Calculations with RPBE in GPAW seek the pressure at which the lattice parameter c of In2CdSe4 (I-42m) equals 11.612 Å, within 0.040 Å. Runs can be made at 0, 1.5, 3 and 4.5 GPa only.

A first calculation at 0 GPa yields 12.471 Å. The result so far was too high. Since pressure usually shortens the lattice parameters, the next run used 1.5 GPa. It gave 12.134 Å. A straight line through the last two runs reaches the target at about 3.8 GPa. The nearest available setting is 4.5 GPa. It gives 11.637 Å. The result lies within the tolerance. No further runs were needed.